Matching a target mean nearest-neighbour distance within a set of crystals of two elements

Using PBE+D3(BJ) in CP2K 2026.2, we went through 12 crystals of two elements one candidate at a time, looking for one with a mean nearest-neighbour distance of 1.7469 Å, within 0.0400 Å. We start from the mean atomic mass, known in advance for all candidates:

| candidate | mean atomic mass (u) |
|---|---|
| BiSb (zinc blende) | 165.37 |
| TlAg3 (Fm-3m) | 132.00 |
| Sn2P (I4_1/amd) | 89.46 |
| SnP (I4mm) | 74.84 |
| CsNa3 (P4/mmm) | 50.47 |
| ZnSe (P4/nmm) | 72.18 |
| GeS2 (P4_2/nmc) | 45.58 |
| BiSb (NiAs type) | 165.37 |
| GaSe (P6_3/mmc) | 74.35 |
| La5Ge3 (P6_3/mcm) | 114.05 |
| GeSn7 (P-43m) | 112.95 |
| GeO2 (P6_422) | 34.88 |

Among crystals of two elements, a higher mean atomic mass has mostly gone together with a larger mean nearest-neighbour distance in earlier results. This trend guides which candidate we try next.

First in line is BiSb (zinc blende). Its mean nearest-neighbour distance is 3.0665 Å. Since the value is too high, the next candidate should have a lower mean atomic mass. We chose CsNa3, with 50.47 u, and found 3.6954 Å. Against expectation, the value for CsNa3 moved away from the target, so the mean atomic mass is only part of the picture. We continue nonetheless. Being above the target, this calls for a candidate with a lower mean atomic mass. GeO2, at 34.88 u, gives 1.7543 Å. This is within the tolerance of the target value, so this crystal is the one we were looking for, found after three runs.